Here's a search for the biaxial strain in the (001) plane at which Si4SnC5 (I-4m2) has a mean nearest-neighbour distance of 1.926 Å (tolerance 0.001 Å). All runs are GFN1-xTB, done in tblite 0.8.0. Runs are limited to -1.5, -0.75, 0, +0.75 and +1.5 %, and no other settings are available.

The first run, at 0 %, gives 1.937 Å. The value so far is too high. Since stretching a crystal usually moves its atoms apart, the next setting to try is -0.75 %, which gave 1.931 Å. A straight-line fit to the last two runs points to about -1.38 %. The nearest setting is -1.5 %, with a result of 1.926 Å. That's within the tolerance, so the search is done.

Here are all the runs described above, in the order I ran them:

```
strain (%)  mean nearest-neighbour distance (Å)
0                                         1.937
-0.75                                     1.931
-1.5                                      1.926
```